We look for the pressure that gives Ti2VCu3 (P3m1) a lattice parameter a of 2.5602 Å, within 0.0020 Å, using LDA calculations in VASP. The settings that can be run are 0, 2, 4, 6 and 8 GPa, and nothing in between.

The first run, at 0 GPa, gives 2.5733 Å. So far the result is too high, and it is known that pressure usually shortens the lattice parameters. The search therefore continues with 4 GPa and obtains 2.5502 Å. A straight line through the last two runs reaches the target at about 2.3 GPa. The nearest available setting is 2 GPa, which gives 2.5614 Å. With this, the result is within the tolerance and we stop after three runs.

The table below lists every run described above, in the order in which they were made.

```
pressure (GPa)	a (Å)
0	2.5733
4	2.5502
2	2.5614
```